**Target density of SiGe3O8 (C2) and the share of Ge replaced by Sn that yields it**

The aim is to find the share of Ge replaced by Sn that brings the density of SiGe3O8 (C2) to 3.66 g/cm³, within 0.06 g/cm³. We answer this with r2SCAN in VASP. The available settings are limited to 0, 33.3, 66.7 and 100 %.

Our starting point is 0 %, with a result of 3.56 g/cm³.

The result at the extreme setting lies below the target, which leaves settings on a single side. Of these, 33.3 % is the next to run, and it returns 3.85 g/cm³. No setting meets the tolerance. The target of 3.66 g/cm³ lies between the results for 0 % and 33.3 %, which are neighbouring settings, but neither result falls within the tolerance. The closer of the two is 0 %, with 3.56 g/cm³. A linear interpolation between the two results reaches the target at about 11 %.